The goal is a mean nearest-neighbour distance of 2.2080 Å for SiGeSnS6 (Cc), within 0.0008 Å. The setting varied is the pressure. Calculations use PET-OMat-S in UPET 0.3.1. Only the settings 0, 1, 2 and 3 GPa are available for runs.

Run one uses 0 GPa. It yields 2.2146 Å. The value so far is too high. Since pressure usually brings the atoms closer together, the next setting is taken from the side this points to. That setting is 2 GPa. It gives 2.2032 Å. A linear estimate from the last two runs puts the target near 1.2 GPa. The closest setting that can be used is 1 GPa. It gives 2.2083 Å. The result matches the target of 2.2080 Å within the tolerance. No further runs are needed.